Tuning the maximum zone-centre phonon frequency without LO shift of SiGe2 (C2/m) by pressure

At which pressure does the maximum zone-centre phonon frequency without LO shift of SiGe2 (C2/m) come to 490 cm⁻¹? The answer is found by calculations with PET-OMat-S in UPET. A deviation of up to 5 cm⁻¹ is accepted. The available settings are limited to 0, 2, 4 and 8 GPa.

At 0 GPa, the first run gives 450 cm⁻¹. The first run used the setting at one end of the range, and its value is too low. Only settings on one side of it remain. The next run uses 4 GPa. It gives 480 cm⁻¹.

More change in the same direction is needed. The next run uses 8 GPa. It yields 505 cm⁻¹. The target of 490 cm⁻¹ lies between the results for 4 GPa and 8 GPa. These two settings are neighbours in the available range. Neither result is within the tolerance. The closest is 4 GPa, with 480 cm⁻¹. A straight line between the two results reaches the target at about 5.6 GPa.